**Dependence of the mean nearest-neighbour distance of Zn (hcp) on the share of Zn replaced by Mg**

At what share of Zn replaced by Mg does the mean nearest-neighbour distance of Zn (hcp) come to 2.5994 Å, within 0.0300 Å? To find out, calculations were run with PBEsol in VASP 6.6.1. Calculations are available only at the settings 0, 25, 50, 87.5 and 100 %.

The initial run is made at 100 % and gives 3.1530 Å.
First run: extreme setting, value too high. Only the settings on one side remain, so 50 % comes next. Result: 2.8007 Å.
A straight line through the last two runs reaches the target at about 21 %. The nearest available setting is 25 %, which gives 2.7094 Å.
A further step in the same direction is needed, as the target was not yet reached. At 0 %, the result is 2.6122 Å.
That result is within the tolerance, and the search is complete after four runs.